Among 15 single layers, one with a minimum direct gap of 3.0 eV, within 0.1 eV, was sought. Each candidate was calculated in turn with HSE06+D3 in VASP 6.6.1. Values of the mean nearest-neighbour distance were available from earlier calculations for all candidates. They are collected in the table below.

| candidate | mean nearest-neighbour distance (Å) |
|---|---|
| Mo4Se7S | 2.4650 |
| SbSe2 | 2.4889 |
| InSbS | 2.6154 |
| YSiTe3 | 2.5886 |
| ZrS3 | 2.3219 |
| Mg2Al2Se5 | 2.4516 |
| SiS2 | 2.2899 |
| V2Pd3S8 | 2.1587 |
| PdPt3S8 | 2.3692 |
| SiTe2 | 2.5086 |
| FeSn2C6N6 | 1.3433 |
| InS | 2.5183 |
| AsSe2 | 2.3621 |
| BiSe2 | 2.5639 |
| Hf2TiSe4S2 | 2.5471 |

Candidates were chosen using a trend seen in earlier results for single layers, where a larger mean nearest-neighbour distance mostly came with a smaller minimum direct gap.

First, ZrS3 was calculated, giving 2.0 eV.

The result was below the target, and the next candidate was chosen with a smaller mean nearest-neighbour distance. This was SiS2 (2.2899 Å), which gave 3.0 eV.

The search ended here, since this crystal was the one being looked for.